The task was to find, among 10 crystals that contain titanium, one whose density was 10.61 g/cm³ within 0.20 g/cm³. Candidates were calculated one at a time with PBE in Quantum ESPRESSO. Below is the mean atomic mass of each candidate, which was known before the search.

| candidate | structure | mean atomic mass (u) |
|---|---|---|
| LiLaTi2O6 | I-42m | 33.8 |
| Ti3VWC5 | R3m | 43.8 |
| Hf2Ti3O10 | R-3m | 44.0 |
| La2Ti2O7 | Fd-3m | 44.1 |
| TiTaCo2 | P4/mmm | 86.7 |
| TiSnPb2O6 | P4/mmm | 67.7 |
| TiCO4 | I4_1/amd | 20.6 |
| Zr2TiAl | R-3m | 64.3 |
| Hf2TiNbN4 | Imma | 69.2 |
| HfTiGe2 | Pmmn | 92.9 |

We relied on a trend seen earlier for crystals that contain titanium, where those with a higher mean atomic mass mostly also had a higher density. The first candidate was Zr2TiAl, with a density of 5.36 g/cm³. Since the result was too low, we chose TiTaCo2, with a higher mean atomic mass of 86.7 u. It gave 10.66 g/cm³. It met the target of 10.61 g/cm³, so no further crystals were examined.